To find the biaxial strain in the (0001) plane that gives Li2BrCl (P3m1) a band gap of 5.06 eV within 0.01 eV, I ran a series of PBEsol calculations with VASP 6.6.1. Only a fixed set of settings could be run, namely -1, 0, +1 and +2 %.

At 0 %, the first calculation yielded 5.04 eV.

As the result was below the target and its direction of change was not yet known, I tried +1 % next and obtained 5.07 eV.

This falls within the tolerance, and the search was complete.

Between the runs, the value of 5.06 eV would be met exactly at roughly +0.67 %.